# PtRh (P4/mmm): finding the thickness of a film with (110) faces that gives the wanted mean nearest-neighbour distance

Our target is a mean nearest-neighbour distance of 2.6598 Å for PtRh (P4/mmm), within 0.0010 Å. We vary the thickness of a film with (110) faces and calculate each setting with PET-OMAD-S in UPET. We restrict the search to 5.8, 7.7, 9.6 and 11.6 Å, since the setup allows runs at these settings only.

The first run, at 9.6 Å, gives 2.6652 Å. This is too high, and one run does not show which way to go, so we make a second run at 7.7 Å. It gives 2.6599 Å. The run at 7.7 Å gives 2.6599 Å and meets the target of 2.6598 Å. The search takes two runs.